**Si2Ge3SnN8 (Pm): adjusting biaxial strain in the (001) plane to reach a set volume per atom**

We looked for the biaxial strain in the (001) plane at which Si2Ge3SnN8 (Pm) has a volume per atom of 12.51 Å³, to within 0.01 Å³, using PBE+D3(BJ) in CP2K 2026.2. Only the settings 0, +0.5, +1 and +1.5 % were available for the runs.

The first run, at +0.5 %, gave 12.43 Å³.

Because stretching a crystal usually gives it more volume and the last result was too low, the next setting followed directly: +1.5 %. Its run gave 12.60 Å³.

A straight line through the last two runs reached the target at about +0.97 %. The nearest available setting was +1 %, which gave 12.52 Å³.

This was within the tolerance, so the search ended after three runs.